Setting the uniaxial stress of SiGe (Ama2) through the choice of strain along [010] under uniaxial stress

At which strain along [010] under uniaxial stress does the uniaxial stress of SiGe (Ama2) reach 2.081 GPa, within 0.200 GPa? PBEsol calculations in GPAW 26.7.0 answer this. Runs can be done only at -2, -1, +1 and +2 %.

The first run, at -1 %, gives -1.051 GPa. The current result is too low. Because more stretching needs more tensile stress, the step goes to +2 %. It gives 2.193 GPa. That meets the target 2.081 GPa within the tolerance. Search complete after two runs.